**Searching among crystals of space group Aea2 that contain oxygen for a crystal with a target volume per atom**

This experiment searches 13 crystals of space group Aea2 that contain oxygen for a volume per atom of 13.3 Å³, allowing 0.2 Å³ either way. Each candidate is calculated separately with PBE+U, using VASP 6.6.1.

The table gives the known mean atomic mass of all candidates.

| candidate | mean atomic mass (u) |
|---|---|
| SrNb2Fe2O9 | 37.8 |
| BaGd2Ta2O9 | 68.4 |
| Ba3TaMnO7 | 63.3 |
| SrTa2Cr2O9 | 49.8 |
| MnCu5O4 | 43.7 |
| Ba3VCoO7 | 52.8 |
| CaNb2Cr2O9 | 33.8 |
| Cr2SnO6 | 35.4 |
| BaLaCoO4 | 57.0 |
| Li4NiCuO4 | 21.4 |
| Sr3MnCrO7 | 40.1 |
| SrNb2Ni2O9 | 38.2 |
| Sr3TaCoO7 | 51.2 |

For crystals of space group Aea2 that contain oxygen, earlier results suggest that the mean atomic mass and the volume per atom mostly rise together. Candidates with a higher mean atomic mass are therefore expected to have a larger volume per atom.

We start with Ba3VCoO7. Its volume per atom comes out as 14.6 Å³. Because the last result exceeds the target, MnCu5O4 is taken next for its lower mean atomic mass of 43.7 u. Its result is 12.9 Å³. Joining the last two results by a straight line gives a mean atomic mass of roughly 45.8 u for the target. The nearest candidate left is SrTa2Cr2O9 (49.8 u), and it gives 13.4 Å³. That is within the tolerance, so this is the crystal the search was meant to find.